### Finding a crystal with a chosen density among crystals that contain antimony

Our question: which of 10 crystals that contain antimony has a density of 5.356 g/cm³, within 0.300 g/cm³? We calculate the density for one candidate at a time, with LDA in the unnamed plane-wave code.

Each candidate's mean atomic mass is known in advance. The table gives it:

```
candidate                  mean atomic mass (u)
SrNbSbS6 (P312)                              55
AuPdSb (P4/nmm)                             142
AlSb (zinc blende)                           74
LiAuSb (P4/nmm)                             109
B4SbP3 (P-43m)                               32
NiCuPdSb (Pmmm)                              88
Ga2BSbP2 (P1)                                56
GaSb (wurtzite)                              96
Li2TaSbO6 (C2/m)                             41
NaSbO3 (cubic perovskite)                    39
```

Among crystals that contain antimony, a higher mean atomic mass mostly goes with a higher density. This guides our choice.

We start with B4SbP3. The result is 4.221 g/cm³. With the result below the target, the search moved to Li2TaSbO6, whose mean atomic mass is higher at 41 u, and obtained 6.011 g/cm³. A linear estimate gives a mean atomic mass of about 38 u. We choose NaSbO3, whose mean atomic mass of 39 u is the closest remaining. The calculation gives 5.472 g/cm³. This crystal meets the target, 5.356 g/cm³, and we stop after three runs.